**The mean nearest-neighbour distance of crystals that contain lithium: finding a match to a target**

Among 14 crystals that contain lithium, one with a mean nearest-neighbour distance of 2.138 Å, within 0.040 Å, is sought. Candidates are calculated one at a time with PET-MAD-S 1.6 in UPET 0.3.1. The table lists the known mean atomic mass of every candidate.

| candidate | structure | mean atomic mass (u) |
|---|---|---|
| LiNbO3 | R-3c | 29.57 |
| Li8HfO6 | R-3 | 22.00 |
| LiHg | R-3m | 103.77 |
| LiTa2SbN4 | I-4m2 | 68.33 |
| Li3AuI4 | I4/mmm | 90.67 |
| Li2TaNbS6 | R3 | 48.01 |
| LiInBiCl | P-6m2 | 91.55 |
| Li2PdSb | F-43m | 60.52 |
| Li2CdSiS4 | I-42m | 35.33 |
| Li2BrCl | P4/mmm | 32.31 |
| LiMgF3 | Cmcm | 17.65 |
| LiNbO2 | P6_3/mmc | 32.96 |
| Li2AgSbO4 | P-6m2 | 38.44 |
| Li2InRh | F-43m | 57.90 |

Earlier results for crystals that contain lithium show that those with a higher mean atomic mass mostly have a larger mean nearest-neighbour distance. This guides the choice.

1. For Li8HfO6, the first candidate, the mean nearest-neighbour distance is 1.922 Å.
2. The value is too low, so Li2CdSiS4 is tried next for its higher mean atomic mass of 35.33 u. It gives 2.258 Å.
3. By a straight line through the last two points, the target lies at a mean atomic mass near 30.57 u. The closest candidate left, LiNbO3 at 29.57 u, yields 1.962 Å.
4. The last two results, joined by a straight line, suggest a mean atomic mass of about 32.99 u. Among the rest, LiNbO2 (32.96 u) is nearest. It gives 2.120 Å.

Being close enough to 2.138 Å, this crystal ends the search.